In this example we wanted to know at which biaxial strain in the (0001) plane the density of Ba2LaSbO6 (R-3) reached 6.606 g/cm³, within 0.006 g/cm³. We answered this with PBEsol calculations in VASP 6.6.1. We could only run calculations at -1.5, -1, -0.5 and 0 %, so we limited the search to these settings.

We started at -1.5 % and got 6.680 g/cm³. We were too high at this stage. Since stretching a crystal usually lowers its density, we moved to -0.5 %, on the side that should correct this. That run gave 6.626 g/cm³. A linear estimate from the last two runs put the target near -0.13 %. We used 0 %, the closest setting we could take, and obtained 6.595 g/cm³. We had run out of settings to try. The two neighbouring settings -0.5 % and 0 % bracketed the target of 6.606 g/cm³, yet both missed the tolerance. Of the two, 0 % came closer, giving 6.595 g/cm³. A linear estimate between them put the target at roughly -0.18 %.

Here are all of the runs from this walkthrough, listed in the order they were made.

```
strain (%)	density (g/cm³)
-1.5	6.680
-0.5	6.626
0	6.595
```